The task is to pick out, among 15 crystals of the NiAs type, one with a mean nearest-neighbour distance of 2.12 Å, within 0.03 Å. Each candidate is calculated in turn with WC in SIESTA 5.4.2. Each candidate comes with a known mean atomic mass, collected in the table below.

| candidate | mean atomic mass (u) |
|---|---|
| AlSn | 72.8 |
| SrO | 51.8 |
| GeSn | 95.7 |
| TiAs | 61.4 |
| NiSe | 68.8 |
| MoN | 55.0 |
| TiO | 31.9 |
| SnPb | 163.0 |
| HfSi | 103.3 |
| TaAs | 127.9 |
| BaO | 76.7 |
| CoSe | 69.0 |
| RhSn | 110.8 |
| MnSe | 67.0 |
| PtTe | 161.3 |

For crystals of the NiAs type, previous calculations show that those with a higher mean atomic mass usually also have a larger mean nearest-neighbour distance, and the search makes use of this trend. The calculation begins with RhSn and returns 2.69 Å. The value lies above the target. A lower mean atomic mass is needed, and TiO, with 31.9 u, gives 2.13 Å. With that, the target of 2.12 Å is met within the tolerance, and the search has found its crystal after two runs.